## Surface energy screening of films with (11-20) faces against a target value

Using SevenNet 0.13.0 with SevenNet-0, the surface energy is calculated for candidates from 11 films with (11-20) faces, one at a time, until one reaches 0.942 J/m² within 0.060 J/m². Earlier calculations give the following values of mean nearest-neighbour distance for the candidates.

```
candidate,crystal structure,film,mean nearest-neighbour distance (Å)
HfSiC2(11-20),P3m1,10.0 Å,1.907
Al2PN(11-20),R-3m,4.7 Å,2.109
Zn2BeSe2S(11-20),P3m1,9.5 Å,2.274
BaTaSbO6(11-20),P312,8.1 Å,2.027
AlGa2In2As5(11-20),R3m,4.1 Å,2.487
Sr2ScBiO6(11-20),R-3,5.8 Å,2.117
AlInO3(11-20),R3c,5.2 Å,1.928
AlWN2(11-20),P3m1,7.4 Å,1.914
AlBN2(11-20),R3m,4.3 Å,1.569
HfTiN2(11-20),P-6m2,7.6 Å,2.111
ZnCd2HgO4(11-20),P3m1,5.2 Å,2.048
```

Previous results show a tendency, within films with (11-20) faces, for a larger mean nearest-neighbour distance to go with a lower surface energy. This informs the order in which candidates are examined.

The search starts with AlWN2(11-20), which gives 1.020 J/m². This is too high, so a crystal with a larger mean nearest-neighbour distance comes next: BaTaSbO6(11-20), whose mean nearest-neighbour distance is 2.027 Å. It gives 0.861 J/m². Linear estimate from the last two results: mean nearest-neighbour distance about 1.969 Å. Closest remaining candidate: AlInO3(11-20), at 1.928 Å. Result: 0.982 J/m². With this the search is complete after three runs: this is the crystal required.